The goal is to find, among 11 films that contain mercury, a crystal with an electron affinity of 4.17 eV. A deviation of 0.05 eV is accepted. The electron affinity of each candidate is computed separately with PBE in CP2K 2026.2. Before these calculations, all structures had been relaxed with PBEsol.

The table below gives the band gap of each candidate, taken from earlier calculations.

| candidate | crystal structure | film | band gap (eV) |
|---|---|---|---|
| ZnHgS2(11-20) | P3m1 | 3.9 Å | 2.273 |
| Hg5Te2Se2S(11-20) | R3m | 8.8 Å | 0.791 |
| HgTe(110) | zinc blende | 4.6 Å | 1.388 |
| Hg5TeSe2S2(100) | Imm2 | 6.5 Å | 0.533 |
| MgZn3Hg2O6(100) | C2 | 10.1 Å | 0.787 |
| ZnHgSeS(11-20) | R3m | 4.1 Å | 1.787 |
| HgSe(10-10) | P3_121 | 6.1 Å | 0.808 |
| ZnCdHgS3(11-20) | P3m1 | 4.0 Å | 1.989 |
| Mg3Zn2HgO6(100) | C2 | 14.7 Å | 1.208 |
| HgS(110) | zinc blende | 12.5 Å | 0.473 |
| Cd3Hg3TeSe2S3(10-10) | P31m | 6.4 Å | 1.524 |

The choice of candidates follows a trend seen in earlier results for films that contain mercury. In these, a larger band gap usually comes with a smaller electron affinity. The first candidate is ZnCdHgS3(11-20). Its electron affinity comes out as 3.94 eV. This is too low. A crystal with a smaller band gap is next: ZnHgSeS(11-20), with 1.787 eV. It gives 3.95 eV. The target is higher than this result. A candidate with a smaller band gap is therefore chosen. Cd3Hg3TeSe2S3(10-10), at 1.524 eV, gives 4.14 eV. This crystal fulfils the target of 4.17 eV. The search is complete.